### On the mean nearest-neighbour distance of crystals that contain iron and the search for a target value

Among 12 crystals that contain iron, we seek one with a mean nearest-neighbour distance of 2.488 Å within 0.030 Å. The mean nearest-neighbour distance is calculated for one candidate at a time with PBEsol in VASP. The table below lists the previously known mean atomic mass of each candidate.

```
candidate,structure,mean atomic mass (u)
LiFeSbO4,Pnma,35.5
MnFe3CoNi3,Pmm2,57.2
FeNiPdPt,Pmmm,104.0
CdFeSO,R3m,54.1
Fe2Ni5Pt,Pmm2,75.0
MnAl2FeSn2,P-4m2,67.0
MnFeNi3Cu3,P-4m2,59.7
SrFeCuO3,P2/m,42.5
Ba2CaFeO4,Pmmm,54.3
MnFeCo5Ni,P4/mmm,58.0
MnFe3Pt2,P4/mmm,102.1
ZnFe2S4,spinel,43.6
```

Within crystals that contain iron, a higher mean atomic mass has mostly been found together with a larger mean nearest-neighbour distance in previous results, and this observation informs which candidate is examined next.

The search starts with MnFe3Pt2, which gives 2.596 Å. The result being too high, the search proceeds to Fe2Ni5Pt, whose mean atomic mass of 75.0 u is lower. It returns 2.475 Å. Its result meets the target of 2.488 Å, so this is the crystal that was looked for.